The biaxial strain in the (0001) plane at which the volume per atom of BaTiTe3 (P6_3/mmc) reaches 31.7 Å³, within 0.1 Å³, is determined from calculations with r2SCAN in VASP 6.6.1. Only the settings -2, -1, 0, +1 and +2 % could be sampled in the runs.

At 0 %, a value of 32.6 Å³ is obtained. It is known that stretching a crystal usually gives it more volume. With the value so far too high, -1 % was therefore calculated next, giving 32.2 Å³.

Assuming a linear dependence between the last two points, the target would be reached at about -2.3 %. At -2 %, the nearest setting available, 31.7 Å³ is obtained. This result meets the target within the tolerance. The search was accordingly concluded, three runs having been made in all.

A complete list of the runs, arranged in the sequence in which they were carried out, is given in the table below.

| strain (%) | volume per atom (Å³) |
|---|---|
| 0 | 32.6 |
| -1 | 32.2 |
| -2 | 31.7 |